At which biaxial strain in the (100) plane does the minimum direct gap of HgCl (I4/mmm) reach 2.822 eV, within 0.030 eV? Calculations with PBEsol+D3(BJ) in GPAW answer this. Prior to the calculations, r2SCAN+D3(BJ) was used to relax the crystal structures. Runs could be performed at -2, -1, 0, +1 and +2 % and at no other settings.

The search begins at +1 %, which gives 2.877 eV. A second run at +2 % is needed, because the value is too high and one run does not reveal which way to move. It gives 2.733 eV. No setting met the target. The neighbouring settings +1 % and +2 % bracket the target of 2.822 eV, but neither result falls within the tolerance. The closer of the two is +1 %, with 2.877 eV, and a straight line between the two results reaches the target at about +1.4 %.